Calculations in VASP 6.6.1 with PBEsol are used here. They should find the pressure at which BeSnTeC (I2_12_12_1) reaches a lattice parameter b of 5.158 Å, within 0.002 Å. The choice of settings is fixed. Calculations can be done at 0, 1.5, 3 and 4.5 GPa, and at no other values.

Run one is at 0 GPa. It yields 5.174 Å.

Our value is too high. Because pressure usually shortens the lattice parameters, the search moves toward 1.5 GPa. That run gives 5.158 Å.

Close enough. The target of 5.158 Å is reached, and the search ends after two runs.